Selection of films that contain tungsten by surface energy

Among 9 films that contain tungsten, one with a surface energy of 1.053 J/m², within 0.090 J/m², was sought. Candidates were calculated one after another with PBEsol, using the unnamed code.

Below, each candidate is listed with its mean nearest-neighbour distance, taken from earlier calculations.

| candidate | crystal structure | film | mean nearest-neighbour distance (Å) |
|---|---|---|---|
| W2SiC(11-20) | P-6m2 | 5.9 Å | 2.166 |
| WMo(010) | Pmm2 | 15.6 Å | 2.677 |
| ThWB4(010) | Cmmm | 14.4 Å | 2.037 |
| Ta3WMo2(010) | Amm2 | 8.0 Å | 2.588 |
| Ta2RuW(110) | P4/mmm | 9.0 Å | 2.660 |
| W2CO(11-20) | P3m1 | 8.8 Å | 2.006 |
| Ta4WMo5(110) | P4/mmm | 4.5 Å | 2.607 |
| Nb2VWO8(010) | Cmm2 | 3.4 Å | 1.936 |
| Zr2WSi2(100) | P4/mbm | 10.0 Å | 2.566 |

Among films that contain tungsten, a larger mean nearest-neighbour distance had mostly gone with a higher surface energy in earlier results. The choice was guided by this.

The search began with WMo(010), which gave 3.343 J/m². A candidate with a smaller mean nearest-neighbour distance was needed because the result was too high. Nb2VWO8(010), with 1.936 Å, gave 1.114 J/m². The search ended here, since this was the crystal that had been sought.